Here's the question. We have 17 crystals that contain tin. Which one has a formation energy of -1.922 eV/atom, within 0.090 eV/atom? We calculate the formation energy with MACE-MPA-0+D3(BJ) in MACE 0.3.16, one candidate at a time. Here is what earlier calculations give for the volume per atom of each candidate.

```
candidate                  volume per atom (Å³)
PtSnS (P2_13)                              19.4
Ti2SnO6 (C222)                             21.1
Ge2SnS5O (P1)                              22.8
SnSeS (P-3m1)                              24.0
SnSO (P2_13)                               15.5
BaSnO3 (cubic perovskite)                  14.4
SnSiO4 (F-43m)                             22.8
GeSn3O8 (C2/m)                             11.6
Sn5Se2S8 (P-3m1)                           23.0
SiGeSn2O8 (R3m)                            24.0
Mg2CdSn5O8 (Pm)                            17.1
Si3SnO8 (C2)                               15.1
ZnSnO2 (P3m1)                              14.9
BaSn2PbO6 (Amm2)                           14.2
GeSnSe4 (C2/m)                             23.5
ZnSnP2 (I-42d)                             22.6
ZrSnO3 (P4mm)                              14.9
```

We look at earlier results for crystals that contain tin. Those with a larger volume per atom mostly show a higher formation energy. So we choose with that in mind.

We start with GeSnSe4. Its formation energy comes out at -0.297 eV/atom. That's above the target. We go for a smaller volume per atom: SnSO, with 15.5 Å³. Result: -1.073 eV/atom. The value is too high, so we move to a smaller volume per atom. We take GeSn3O8 (11.6 Å³) and get -1.901 eV/atom. That is close enough to -1.922 eV/atom. We are done after three runs.